It is to be determined at which biaxial strain in the (001) plane the mean nearest-neighbour distance of SrTiO3 (I4/mcm) reaches 2.092 Å, within 0.002 Å. This is answered by calculations with PBE in GPAW. No setting other than -3, -2, -1 and 0 % can be used in a run.

The first run is made at -1 % and gives 2.102 Å. So far the result is too high. It is known that stretching a crystal usually moves its atoms apart. The search is therefore moved to -2 %, and 2.091 Å is obtained. With this result inside the tolerance, the search is complete after two runs. For a result of exactly 2.092 Å, interpolation between the runs gives a setting of approximately -1.91 %.